## Tuning the mean nearest-neighbour distance of WMoS2O2 (P-6m2) by biaxial strain in the (0001) plane

Target: a mean nearest-neighbour distance of 2.2360 Å for WMoS2O2 (P-6m2), within 0.0010 Å. Variable: biaxial strain in the (0001) plane. Method: PBE+D3(BJ) in the unnamed plane-wave code. Runs can be made only at -1, 0, +1 and +2 %. Settings in between cannot be run.

First run: -1 %, giving 2.2244 Å.

Because stretching a crystal usually moves its atoms apart and the current value is too low, the next setting to try is 0 %. This yields 2.2317 Å.

A straight line through the last two runs reaches the target at about +0.6 %. The nearest available setting is +1 %. It gives 2.2392 Å.

The target of 2.2360 Å sits between two neighbouring settings, 0 % and +1 %. Neither result is within the tolerance. The best available choice is +1 %, which gives 2.2392 Å. A linear estimate places the target at about +0.6 %.